The question here is which of 12 crystals of space group P3m1 has a mean nearest-neighbour distance of 2.018 Å, within 0.030 Å. The mean nearest-neighbour distance was calculated with CHGNet 0.3.0 in the chgnet package, for one candidate at a time.

The following table gives the known mean atomic mass of each candidate.

```
candidate  mean atomic mass (u)
MgSn2O3                    51.6
Al2InSb3                   89.0
CdHgS2                     94.3
Si2C                       22.7
Al3InN4                    31.5
Zn2CdTe3                  104.3
AlIn4BN6                   48.4
GaInAs2                    83.6
Al3BN4                     18.5
MgZnSeS                    50.2
Mg5CoO6                    23.0
MgZn4CuO6                  37.1
```

In earlier results for crystals of space group P3m1, the mean atomic mass and the mean nearest-neighbour distance mostly rise together, so that a higher mean atomic mass goes with a larger mean nearest-neighbour distance. We use this to pick candidates.

The first candidate is Al3BN4, whose mean nearest-neighbour distance comes out as 1.764 Å. The result falls short of the target, which points to a crystal with a higher mean atomic mass. For MgZn4CuO6, with 37.1 u, the value is 1.991 Å. The search is complete: this is the crystal being looked for.